### Finding the biaxial strain in the (001) plane at which ZrHfGe2O8 (I-4) reaches a target band gap

For ZrHfGe2O8 (I-4), we look for the biaxial strain in the (001) plane that gives a band gap of 3.81 eV within 0.01 eV. Each run is a calculation with PBE in SIESTA. Only the settings -0.8, 0, +0.8 and +1.6 % can be used in the calculations.

Starting at 0 %, the value comes out as 3.74 eV. This is too low. Since a single run does not show in which direction to proceed, a second run is made at +0.8 %. It gives 3.64 eV. A linear estimate from the last two runs places the target near -0.56 %. We therefore run at -0.8 %, the closest setting available, and obtain 3.82 eV. This result lies within the tolerance of the target, and the search ends here.